At what shear strain between [010] and [001] does the mean nearest-neighbour distance of Zr2HfCo6Si6 (C2/m) come to 2.341 Å, within 0.001 Å? To answer this, we ran calculations with r2SCAN in VASP at a sequence of settings. Only the settings 0, +1.8, +3.6 and +5.4 % were available for runs, and no values between them have been computed.

Our starting point was +5.4 %, where the calculation gave 2.336 Å.

Since the first result was too low and had come from a setting at the edge of the range, every remaining candidate lay on a single side of it. The search moved to +3.6 %, and this run gave 2.341 Å.

The result matches the target of 2.341 Å within the tolerance, and with two runs made the search was finished.